At which strain along [001] under uniaxial stress does the transverse strain of Li3NbCu4O8 (C2/m) come to 0.668 %, within 0.080 %? We answer this with PBEsol calculations in VASP 6.6.1. We can only run the calculation at -2.4, -1.2, +1.2 and +2.4 %.

To begin with, we calculate at +2.4 % and get -0.755 %.

With the value too low at this point, the physics helps: a crystal that is stretched in one direction usually shrinks across it. Following that, the next setting is -1.2 %, which gave 0.406 %.

A straight line through the last two runs reaches the target at about -2.0 %. The nearest available setting is -2.4 %, which gives 0.810 %.

Between -2.4 % and -1.2 % the result crosses the target of 0.668 %, but there is no setting between them to try, and neither result is within the tolerance. The best we have is -2.4 %, at 0.810 %. A linear estimate puts the crossing near -2.0 %.